# Finding a crystal with a specified effective electron mass among crystals that contain yttrium

An effective electron mass of 0.602 mₑ, with a tolerance of 0.030 mₑ, is to be found among 9 crystals that contain yttrium. Each candidate is calculated separately with PBE in CP2K. All structures were relaxed with PBEsol before these calculations were carried out. From earlier calculations, minimum direct gap is available for every candidate and is given in the table below.

```
candidate  structure  minimum direct gap (eV)
YGa5N6            Cm                     1.82
Y2GeS4         I-4m2                     1.37
YGaO3           C2/m                     3.03
YScGa2O6      P2_1/c                     2.33
YScO3           P3m1                     4.08
YTaO4           P2_1                     3.35
YScAlN3           Cm                     0.68
YGa3N4          Amm2                     1.45
Y2AlGaO6          Cm                     3.92
```

The choice was guided by a trend seen in earlier results for crystals that contain yttrium: a larger minimum direct gap mostly comes with a larger effective electron mass.

YGaO3 was calculated first and gives 0.394 mₑ.

Too low a value is obtained, so the search moves to a larger minimum direct gap. Y2AlGaO6, at 3.92 eV, gives 0.468 mₑ.

To bring the result up, YScO3 was tried, having a larger minimum direct gap of 4.08 eV. It gives 0.961 mₑ.

No crystal meeting the criterion was identified in three runs. The required minimum direct gap is estimated to lie between 3.92 eV and 4.08 eV, judging from the results obtained and the rule followed in the search. None of the candidates not yet computed has a value in that range. The best result was recorded for Y2AlGaO6: 0.468 mₑ.